**Determination of the biaxial strain in the (110) plane at which WO3 (P4/nmm) attains a prescribed mean nearest-neighbour distance**

This problem asks for the biaxial strain in the (110) plane that brings the mean nearest-neighbour distance of WO3 (P4/nmm) to 1.8258 Å, within 0.0020 Å. Each run is a PBE calculation in VASP. Only the settings -4.5, -3, -1.5 and 0 % are available for the runs.

The first run, at −1.5 %, gives 1.8361 Å. It is known that stretching a crystal usually moves its atoms apart. As the value so far is too high, the next setting lies on the side this indicates, and the run at −3 % gives 1.8292 Å. The last step went in the right direction but not far enough, so the next run is made further on, at −4.5 %. It gives 1.8200 Å. Since −4.5 % and −3 % are adjacent settings whose results enclose the target of 1.8258 Å, and neither lies within the tolerance, no suitable setting exists. The best available is −3 %, giving 1.8292 Å. A linear estimate between the two results puts the target at about −3.6 %.